Among 9 crystals of space group I4_1/amd that contain oxygen, we search for one with an elastic constant C13 of 139.2 GPa within 1.0 GPa. Candidates are computed one by one using SevenNet-0 in SevenNet 0.13.0.

As a starting point, the table below gives the mean nearest-neighbour distance of each candidate from earlier calculations.

```
candidate,mean nearest-neighbour distance (Å)
CaZnO2,2.1111
HfSiO4,1.7208
HfNbO4,2.1912
HfO2,2.0703
TiO2,1.9518
SnO2,2.0873
SnSiO4,1.7248
BSbO4,1.5894
ZrSiO4,1.7283
```

Guided by earlier results for crystals of space group I4_1/amd that contain oxygen, in which a larger mean nearest-neighbour distance mostly accompanies a lower elastic constant C13, the search picks candidates accordingly.

We begin with HfO2, obtaining 133.3 GPa.

A smaller mean nearest-neighbour distance is needed, and TiO2 (1.9518 Å) is calculated next, returning 138.9 GPa.

Matching the target of 139.2 GPa, this crystal is the one sought, found after two runs.